Among 12 crystals of space group C222 that contain oxygen, a maximum atomic spin moment of 1.566 μB, within 0.060 μB, is sought. Each candidate is calculated in turn with r2SCAN in VASP. Earlier calculations give the volume per atom for each candidate, as follows.

```
candidate  volume per atom (Å³)
ScNb2VO8                   12.7
TaNbV2O8                   12.2
Ti2NbVO8                   11.8
HfTa2VO8                   13.1
HfVMo2O8                   12.6
Ti3VO8                     11.3
TiV3O8                     11.0
Ti2NbMoO8                  12.3
Zr3MoO8                    14.0
Ti2TaNbO8                  12.5
HfV3O8                     11.5
Hf2NbMoO8                  13.6
```

The choice is guided by earlier results for crystals of space group C222 that contain oxygen: a larger volume per atom usually comes with a larger maximum atomic spin moment. ScNb2VO8 is calculated first and gives 1.715 μB. Too high. Next is a crystal with a smaller volume per atom: Ti2TaNbO8, at 12.5 Å³. It gives 0.569 μB. Drawing a straight line through the two most recent results points to a volume per atom of roughly 12.7 Å³. Among the candidates left, HfVMo2O8 lies closest, at 12.6 Å³, and its calculation returned 1.585 μB. With 1.585 μB, HfVMo2O8 meets the target.